At what share of P replaced by Sb does the mean nearest-neighbour distance of AlInAsP (P3m1) reach 2.4829 Å, within 0.0040 Å? Calculations with PET-OMat-S+D3(BJ) in UPET answer this. Calculations can be run at 0, 33.3, 66.7 and 100 % and at no other settings.

The search starts at 33.3 %. The result there is 2.4898 Å. Too high. A single run cannot show the direction, so 100 % is tried next. It gives 2.5608 Å. Wrong direction. The search switches to 0 %. There the value is 2.4719 Å. The results for 0 % and 33.3 % lie on either side of 2.4829 Å. These two settings are neighbours, so nothing lies between them. Neither is close enough. 33.3 % comes closest, with 2.4898 Å. Interpolating in a straight line gives about 20 %.